For Ru (hcp), we look for the share of Ru replaced by Ir that gives a lattice parameter c of 4.32 Å within 0.01 Å. Each run is a calculation with PET-OMAD-S in UPET 0.3.1. Only the settings 0, 25, 50, 75 and 100 % can be used in the calculations.

At 75 %, the calculation yields 4.36 Å. This is too high. Since a single run does not show in which direction to proceed, a second run is made at 50 %. It gives 4.32 Å. Since this is within the tolerance, the search is complete.